### Finding the biaxial strain in the (100) plane that gives Ni3Cu3Sn2 (Pmm2) a chosen density

Calculations with PBEsol in VASP are used to find the biaxial strain in the (100) plane at which Ni3Cu3Sn2 (Pmm2) has a density of 9.299 g/cm³, to within 0.020 g/cm³. The choice is limited to 0, +1, +2 and +3 %, because runs were possible only at these settings.

Starting at 0 % gives a value of 9.618 g/cm³. Up to this point the value was too high. It is known that stretching a crystal usually lowers its density, so the search moved to +1 % and obtained 9.515 g/cm³. A straight line through the last two runs reaches the target at about +3.1 %. The nearest available setting is +3 %, which gives 9.312 g/cm³. The difference from the target is within the tolerance, and the search was complete after three runs.

The table below lists all runs described above, in the order in which they were made.

| strain (%) | density (g/cm³) |
|---|---|
| 0 | 9.618 |
| 1 | 9.515 |
| 3 | 9.312 |